We seek, among 12 crystals of space group Amm2 that contain selenium, a crystal whose band gap equals 1.59 eV to within 0.05 eV. Each candidate is computed in turn with HSE06@PBE in GPAW 26.7.0. Crystal structures were relaxed beforehand with PBEsol.

Known values of mean atomic mass for all candidates are given in the following table.

```
candidate     mean atomic mass (u)
MgZnCd2Se4                      79
MgCd3Se2S2                      73
GaTlTeSe                       120
KYHf2Se6                        96
Zn3CdSe4                        78
Mg7PbTe2Se6                     69
Li4TeSeO8                       26
Zn2Cd2Te2SeS                    90
Zn4TeSe3                        78
Mg3ZnSe3S                       51
Zn4Te2SeS                       78
Cd4Te2SeS                      102
```

The choice of candidates relies on a trend from earlier results for crystals of space group Amm2 that contain selenium: a higher mean atomic mass mostly goes with a smaller band gap.

The first candidate, Zn3CdSe4, gives a band gap of 2.03 eV. Next is KYHf2Se6, whose mean atomic mass of 96 u is higher. Its result is 1.06 eV. Linear estimation from the latest pair suggests a mean atomic mass near 86 u, so Zn2Cd2Te2SeS (90 u) is next, yielding 1.33 eV. A straight line through the last two results puts the target at a mean atomic mass of about 84 u. Closest among those left is MgZnCd2Se4 (79 u), which gives 1.97 eV. Combining the completed calculations with the search criterion places the mean atomic mass of the sought crystal between 79 u and 90 u. None of the untested candidates lies within this window. Among the crystals computed so far, Zn2Cd2Te2SeS came closest, with 1.33 eV.